**Which biaxial strain in the (10-10) plane brings Rh3Si2 (P-3m1) to the target in-plane stress?**

We want the biaxial strain in the (10-10) plane that brings the in-plane stress of Rh3Si2 (P-3m1) to 8.6 GPa, allowing 1.0 GPa either way. Calculations with PBEsol in VASP 6.6.1 settle this. We can only run the calculation at -3, -1.5, +1.5 and +3 %.

To begin with, we calculate at +1.5 % and get 4.8 GPa. With the value too low at this point, the physics helps: more stretching needs more tensile stress. Following that, the next setting is +3 %, which gave 9.0 GPa. With that, the result is within the tolerance and the search is done. If we interpolate between the runs, the value of exactly 8.6 GPa lies at about +2.86 %.